You wanted to know what pressure brings the mean nearest-neighbour distance of Ba2ZrTiSe6 (Pmm2) to 2.732 Å, give or take 0.003 Å. I ran PBE calculations in VASP 6.6.1 to find out. The set-up only allows runs at 0, 1.5, 3 and 6 GPa, so I can't check any intermediate values.

A first calculation at 6 GPa came out at 2.669 Å. So far the value had come out too low. As pressure usually brings the atoms closer together, the sensible next step was 1.5 GPa, and that run gave 2.715 Å. Fitting a straight line to the last two runs points to about -0.2 GPa. The run at 0 GPa, as close to that as the settings allow, gave 2.732 Å. That falls within the tolerance, so no further runs were needed.